**Matching a required substitution energy within silicon-doped crystals that contain nitrogen**

I am looking for a crystal among 12 silicon-doped crystals that contain nitrogen whose substitution energy is 1.689 eV, give or take 0.200 eV. Each candidate is calculated separately with PBE in the unnamed code.

For each candidate, the distance to the site's neighbours is known from earlier calculations:

| candidate | crystal structure | defect | mean distance to neighbours (Å) |
|---|---|---|---|
| Ti4SN4O | Cm | Si-doped, cell of 30 atoms | 2.24 |
| Y2ScInN4 | I-4m2 | Si-doped, cell of 32 atoms | 2.59 |
| AlGa5N6 | Cm | Si-doped, cell of 48 atoms | 1.79 |
| B2PN | P3m1 | Si-doped, cell of 36 atoms | 1.94 |
| Zr3CN2 | C2/m | Si-doped, cell of 24 atoms | 2.48 |
| AlGa2N3 | P6_3mc | Si-doped, cell of 36 atoms | 1.79 |
| ScGa2N3 | P6_3mc | Si-doped, cell of 48 atoms | 2.40 |
| Al3Ga5N8 | P3m1 | Si-doped, cell of 48 atoms | 1.79 |
| Al3GaIn2N6 | P3m1 | Si-doped, cell of 36 atoms | 2.42 |
| Al2Ga2AsPN2 | P2 | Si-doped, cell of 32 atoms | 2.40 |
| Ga6SbAs3PN | Cm | Si-doped, cell of 48 atoms | 2.38 |
| AlGaAsN | Pmm2 | Si-doped, cell of 32 atoms | 2.49 |

My choice follows a trend from earlier results for silicon-doped crystals that contain nitrogen: a larger distance to the site's neighbours mostly means a higher substitution energy.

For Si-doped Al3GaIn2N6, the first candidate, I get 4.603 eV. Above the target, so next comes Si-doped B2PN, whose distance to the site's neighbours is smaller at 1.94 Å. It gives 1.569 eV. This is the crystal I was looking for, so the search ends here.